## The maximum atomic spin moment of ScV3As5 (P-62m) as a function of pressure

We want to find the pressure at which ScV3As5 (P-62m) has a maximum atomic spin moment of 0.812 μB, to within 0.010 μB. The calculations use PBEsol in Quantum ESPRESSO. In this set of calculations, runs are possible at 0, 2, 4 and 6 GPa and nowhere in between.

The first run, at 0 GPa, gives 0.892 μB. We started at the edge of the range and landed too high. From here the search can only go one way, so we try 4 GPa. This gives 0.727 μB. From a linear estimate, the target should lie near 1.9 GPa. The closest setting available is 2 GPa, giving 0.813 μB. This is within the tolerance, and no further runs are needed.